The target is a lattice parameter c of 11.40 Å for InGeSbTe4 (I-4m2), within 0.03 Å. To find the pressure that gives it, runs with PBEsol in the unnamed plane-wave code were made. Calculations can only be run at 0, 2, 4, 6 and 8 GPa.

The search begins at 2 GPa, which gives 11.57 Å. So far the value is too high. Since pressure usually shortens the lattice parameters, the next setting lies on the side that corrects this, and 6 GPa gives 11.30 Å. Drawing a straight line through the last two results puts the target near 4.5 GPa, so the next run is at 4 GPa. It gives 11.42 Å. The target of 11.40 Å is met within the tolerance, and no further runs are needed.